Which share of Se replaced by I brings the distance to the site's neighbours of MgSe (zinc blende) to a set value

For MgSe (zinc blende), the distance to the site's neighbours is to be brought to 3.04 Å, within 0.02 Å, by choosing the share of Se replaced by I. Calculations with r2SCAN in VASP 6.6.1 at different settings settle the question. Calculations are available only at 0, 3.7, 6.25 and 12.5 %, so the answer has to be chosen from among these settings.

We begin at 3.7 % and obtain 2.91 Å. The result falls short of the target, and one run cannot tell us which way to go. A second run at 0 % gives 2.57 Å. A straight line through the last two runs reaches the target at about 5.1 %. The nearest available setting is 6.25 %, which gives 3.00 Å. We are closer but not yet there, so the next run goes further, to 12.5 %, and gives 3.10 Å. The search therefore stops without success. The results for 6.25 % and 12.5 %, two neighbouring settings, enclose 3.04 Å, but neither is within the tolerance. We report 6.25 % as the closest, with 3.00 Å, and note that a straight line between the two results reaches the target at about 8.8 %.